# Finding the pressure at which PbTe (rock salt) has the required density

At which pressure does the density of PbTe (rock salt) reach 8.360 g/cm³, within 0.020 g/cm³? This is answered with PET-OMAD-S calculations in UPET 0.3.1. Calculations can be carried out only at the following settings: 0, 0.5, 1 and 2 GPa.

A first run at 0 GPa yields 8.324 g/cm³.

Physically, pressure raises the density. The value so far being too low, the next run uses 0.5 GPa and produces 8.421 g/cm³. None of the available settings gives a result within the tolerance. The target of 8.360 g/cm³ falls between the results of the neighbouring settings 0 GPa and 0.5 GPa. 0 GPa is the closer of the two, with 8.324 g/cm³, and a straight line between both results meets the target at about 0.19 GPa.